At what share of Co replaced by Ni does the lattice parameter c of Ti2CoW (P4/mmm) reach 6.072 Å, within 0.005 Å? Calculations with PBEsol in the unnamed plane-wave code are used to answer this. Results can be obtained at 0, 33.3, 66.7 and 100 % and at no other setting.

A first run at 66.7 % gives 6.041 Å. The value falls short of the target. As one run does not reveal the direction, 100 % is tried next, giving 6.010 Å. The straight line through the two most recent results meets the target at about 33 %. The nearest possible setting is 33.3 %, and it gives 6.070 Å. This falls within the tolerance of the target, so the search ends.